At which biaxial strain in the (111) plane does the minimum direct gap of CaF2 (fluorite) come to 10.916 eV, within 0.006 eV? Calculations with G0W0@PBE, performed in VASP 6.6.1, are used to answer this. Structural relaxation was carried out in advance with PBEsol, not with the method used for the values reported here. Calculations are available only at the following settings: -1, 0, +1 and +2 %.

A first calculation at 0 % yields 10.903 eV. With the value too low and only one run available, the correct direction is unknown. A run at +2 % gives 10.763 eV. The previous change moved away from the target. A run on the other side, at −1 %, gives 10.933 eV. Although the results for −1 % and 0 % enclose the target of 10.916 eV, neither lies within the tolerance, and no setting between them is available. The closest result is 10.903 eV, obtained with 0 %. A linear estimate puts the required setting at about −0.4 %.